The target for GeSnTe2 (R-3m) is a volume per atom of 28.795 Å³, within 0.040 Å³. The setting to find is the biaxial strain in the (0001) plane, and PBEsol calculations in VASP 6.6.1 are used for it. Calculations can be done at -0.8, 0, +0.8 and +1.6 % and at no other setting.

At 0 %, the result is 28.329 Å³. We are too low at the moment. Since stretching a crystal usually gives it more volume, +1.6 % is the sensible next step. It comes out at 28.820 Å³. Good enough. The search is finished.